A crystal of specified volume per atom from crystals of three elements

Which of 14 crystals of three elements has a volume per atom of 15.29 Å³, within 0.50 Å³? The volume per atom is calculated with PBEsol in VASP, one candidate at a time. Already known for all candidates is the mean atomic mass:

| candidate | mean atomic mass (u) |
|---|---|
| TiSiC2 (Pmm2) | 25 |
| TaNb2P3 (Imm2) | 77 |
| CrMoSb4 (P2/m) | 106 |
| BaZn3O4 (Cmmm) | 50 |
| GeSnC2 (P-4m2) | 54 |
| Ge2TeS (R3m) | 76 |
| Hf3WC4 (Pm-3m) | 96 |
| CrMoC2 (R-3m) | 43 |
| Na2PbO2 (I4/mmm) | 57 |
| LuCo4P2 (P4_2/mnm) | 68 |
| CaZnO2 (Pmmn) | 34 |
| ZrAlNi2 (Heusler) | 59 |
| NbGaO4 (Cmmm) | 38 |
| NiReP (half-Heusler) | 92 |

For crystals of three elements, earlier results link a higher mean atomic mass mostly to a larger volume per atom. The search uses this to choose candidates.

First candidate: TiSiC2, giving 11.08 Å³.

Too low. Next is BaZn3O4, whose mean atomic mass is higher at 50 u, giving 15.35 Å³.

This crystal meets the target 15.29 Å³ within the tolerance and ends the search after two runs.